We look for the share of S replaced by Se at which Tl3AsS3 (R3m) has a maximum zone-centre vibration frequency of 353.13 cm⁻¹, within 2.00 cm⁻¹. The runs use r2SCAN in the unnamed plane-wave code. Admissible settings: 0, 33.3, 66.7 and 100 %. No intermediate values can be computed.

Starting at 100 % gives 242.67 cm⁻¹.

The first run lies at a limit of the range, and its result is too low. Only one direction is left. The run at 33.3 % gives 349.89 cm⁻¹.

The step was in the right direction but too small. At 0 %, further along, the value is 354.26 cm⁻¹.

The deviation from the target 353.13 cm⁻¹ is within the tolerance. The search ends here.

Interpolation between the runs gives about 8.6 % for exactly 353.13 cm⁻¹.